**Finding the pressure that gives HfN (rock salt) the wanted density**

The question addressed here is at which pressure the density of HfN (rock salt) reaches 14.18 g/cm³, within 0.07 g/cm³, and calculations with the unnamed code at the r2SCAN level are used to answer it. It should be kept in mind that the available settings are limited to -2, -1, 0, 0.9, 2.1, 4.5, 9, 15, 22.5 and 30 GPa.

At 0 GPa, the initial calculation yields 13.80 g/cm³. The result so far was too low, and since pressure raises the density, the next run used 0.9 GPa, which gave 13.84 g/cm³. A straight line through the last two runs reaches the target at about 8.55 GPa, and the nearest available setting, 9 GPa, gives 14.22 g/cm³. Since this meets the target of 14.18 g/cm³ within the tolerance, the search ended here, having required three runs in all.

Each of the calculations discussed above is listed in the table that follows, in the order in which it was run.

```
pressure (GPa)  density (g/cm³)
0                         13.80
0.9                       13.84
9                         14.22
```